Target for this search: a pressure of 2.5 GPa for Be (hcp), within 0.6 GPa, set by choosing the biaxial strain in the plane normal to [001]. The runs are done with PBE in the unnamed plane-wave code. At present, the calculations can be carried out at -1.74, -0.51, +0.75 and +2.38 % only.

A first run at −1.74 % comes out at 4.3 GPa. At present the value is too high. Physics tells us that stretching a crystal lowers the pressure in it, so +0.75 % comes next. Its result is −1.7 GPa. Using a straight line through the two latest results gives about −1.0 %, and the run at −0.51 %, the nearest setting, gives 1.2 GPa. At this point the search stops with no setting inside the tolerance. For the neighbours −1.74 % and −0.51 % the results enclose 2.5 GPa, and the nearer one is −0.51 %, with 1.2 GPa. Drawing a straight line between the two results gives about −1.0 % for the target.